**Setting the transverse strain of HfO2 (P4_2/nmc) by strain along [100] under uniaxial stress**

We want the strain along [100] under uniaxial stress at which HfO2 (P4_2/nmc) has a transverse strain of 0.61 %, give or take 0.06 %. I used MACE-MPA-0 in MACE to find it. The settings available to me are -1.6, -0.8, +0.8 and +1.6 %, and nothing in between.

Starting at -0.8 %, I got 0.30 %.

Right now the value is too low. Since a crystal that is stretched in one direction usually shrinks across it, I moved to -1.6 %. The value there is 0.62 %. This is close enough to 0.61 %. The search ends after two runs.